I looked for the number of layers at which IrAsI (P3m1) has a density of states near the Fermi level of 0.858 states/eV per atom, within 0.020 states/eV per atom. The runs used PBE+D3(BJ) in GPAW. We can only run it at 1, 2, 3 and 4 layers.

The starting point was 2 layers, which gave 0.631 states/eV per atom.

That was below the target, and one run can't show the direction. A second run at 3 layers gave 0.559 states/eV per atom.

The last step moved away from the target. Next was 1 layer, in the other direction. That gave 0.856 states/eV per atom.

This lies within the tolerance of the target. The search took three runs.